### A target effective electron mass among crystals that contain oxygen

The goal is a crystal with an effective electron mass of 0.9 mₑ, within 0.1 mₑ. The candidates are 11 crystals that contain oxygen. We compute them one after another with SCAN in VASP 6.6.1. The crystal structures were relaxed beforehand with rev-vdW-DF2.

The table gives the band gap of the candidates, taken from earlier calculations.

| candidate | structure | band gap (eV) |
|---|---|---|
| CdSn3O4 | P4mm | 0.520 |
| CdSnO2 | P4/nmm | 1.130 |
| MgSn3O4 | P4mm | 1.327 |
| GeSnO2 | Pmc2_1 | 0.861 |
| GeSnO2 | Cmc2_1 | 1.764 |
| AlClO | Pmmn | 6.531 |
| MgGeO2 | P4mm | 1.093 |
| SnO | Pmn2_1 | 1.666 |
| ZnGeSn2O4 | Cm | 1.282 |
| MgPbO2 | P4mm | 1.917 |
| FeClO | P2/c | 1.056 |

In earlier results for crystals that contain oxygen, a larger band gap usually accompanies a smaller effective electron mass. Candidates are chosen with this in mind.

We compute MgSn3O4 first and obtain 0.5 mₑ. The value lies below the target, so we move to a smaller band gap. CdSn3O4 has 0.520 eV and gives 0.9 mₑ. It matches 0.9 mₑ within the tolerance. The search ends after two runs.